### Searching over the share of Se replaced by S for a target band gap in ScSbTe2Se (single layer)

The task is to find the share of Se replaced by S at which ScSbTe2Se (single layer) has a band gap of 1.00 eV, within 0.01 eV. The calculations are carried out with r2SCAN in VASP 6.6.1. Each crystal structure was first relaxed with PBEsol, and the calculations were then performed on the relaxed structures. The runs are restricted to 0, 33.3, 66.7 and 100 %, and no other settings can be used.

Starting at 0 %, we obtain 1.06 eV.
At the extreme setting the value is too high. With no setting further out to try, the search has to continue on the opposite side, and 33.3 % is the next candidate. Its result is 1.04 eV.
A linear estimate from the last two runs puts the target at about 100 %. The nearest setting we can use is 100 %, giving 0.97 eV.
A straight line through the last two runs reaches the target at about 71 %. The nearest available setting is 66.7 %, which gives 1.00 eV.
That is within the tolerance, so the search finishes after four runs.